At what strain along [110] under uniaxial stress does Ca2Au2Pb (P4/mbm) reach a volume per atom of 25.88 Å³, within 0.02 Å³? I worked it out with PBE calculations in SIESTA 5.4.2. My runs are limited to -1, 0, +1 and +2 %, with nothing in between.

At 0 % the first calculation gives 25.84 Å³. At this point the value is too low. Since stretching a crystal usually gives it more volume, I moved to +2 %, which gave 26.00 Å³. Since 0 % and +2 % bracket the target, the next run was at +1 %, between the two. That gives 25.93 Å³. I ended up bracketing 25.88 Å³ between 0 % and +1 %. These are adjacent settings and neither gets within the tolerance. Of the two, 0 % comes closest at 25.84 Å³, and linear interpolation puts the target at about +0.4 %.